At which biaxial strain in the (0001) plane does GaBAs2 (R3m) have a bulk modulus of 88 GPa? Tolerance 1 GPa. Runs use PBEsol in Quantum ESPRESSO 7.5. The available settings are 0, +0.8, +1.6 and +2.4 %. Nothing in between can be run.

At 0 % the value is 93 GPa. The value from the first run was too high. That run was already at an end of the available settings. So the search moves to the one side left. Next is +1.6 %, with 83 GPa. A line through the last two points hits the target near +0.80 %. Closest option is +0.8 %. Got 88 GPa. That is within the tolerance. We stop here.